The question is which of 12 crystals of space group Pmc2_1 has a mean nearest-neighbour distance of 1.862 Å, to within 0.030 Å. The mean nearest-neighbour distance is calculated for one candidate at a time with the chgnet package at the CHGNet 0.3.0 level.

The candidates, together with their mean atomic mass, already known, are set out below.

<table>
<tr><th>candidate</th><th>mean atomic mass (u)</th></tr>
<tr><td>ZrHfPdPtSi2</td><td>104.56</td></tr>
<tr><td>ZrIr2MoSi2</td><td>104.63</td></tr>
<tr><td>Pb2TeSe</td><td>155.24</td></tr>
<tr><td>AlInP2</td><td>50.94</td></tr>
<tr><td>InAlN2</td><td>42.45</td></tr>
<tr><td>ZrTiSi2</td><td>48.82</td></tr>
<tr><td>NiPtSi2</td><td>77.49</td></tr>
<tr><td>GaAlN2</td><td>31.18</td></tr>
<tr><td>ZnCdGeO4</td><td>44.92</td></tr>
<tr><td>GaAlP2</td><td>39.66</td></tr>
<tr><td>MgZnO2</td><td>30.42</td></tr>
<tr><td>Li2MnFeAs2O8</td><td>28.75</td></tr>
</table>

Which candidate to try is decided with reference to crystals of space group Pmc2_1, for which earlier work shows that a higher mean atomic mass is mostly accompanied by a larger mean nearest-neighbour distance. The first candidate is GaAlP2, whose mean nearest-neighbour distance comes out at 2.382 Å. The value lies above the target, and MgZnO2, whose mean atomic mass of 30.42 u is lower, is tried next. The result is 1.994 Å. To lower the result, a candidate with a lower mean atomic mass is needed, and Li2MnFeAs2O8 (28.75 u) is calculated next, giving 1.844 Å. This is the crystal that was looked for, and no further candidates need be examined.